Among 9 crystals that contain arsenic, a crystal with a band gap of 1.9 eV (tolerance 0.1 eV) is sought. Candidates are calculated one after the other with r2SCAN using VASP 6.6.1. For each candidate, the formation energy from earlier calculations is given in the table below.

```
candidate            formation energy (eV/atom)
Ga3In2SbAs4 (Cm)                         -0.369
Cs2AuAsI6 (P4/mmm)                       -0.928
MgCdSi2As4 (I-4)                         -0.316
CdPbAs2 (Aem2)                           -0.052
TaWMo2As4 (Pmm2)                         -0.256
BaHfAs2O8 (P-3m1)                        -2.447
Al3CuAs2Se2 (P-4m2)                      -0.686
AlIn3As3N (P3m1)                         -0.220
SrCa2As2 (P-3m1)                         -1.401
```

Earlier results for crystals that contain arsenic show that a higher formation energy mostly goes with a smaller band gap. This is used to guide the choice of candidates. The first candidate is AlIn3As3N, and its band gap comes out as 0.0 eV. Since the result is too low, a lower formation energy is required. The candidate SrCa2As2 (-1.401 eV/atom) gives 1.9 eV. This crystal is accordingly taken as the one that was looked for, and no further crystals are examined.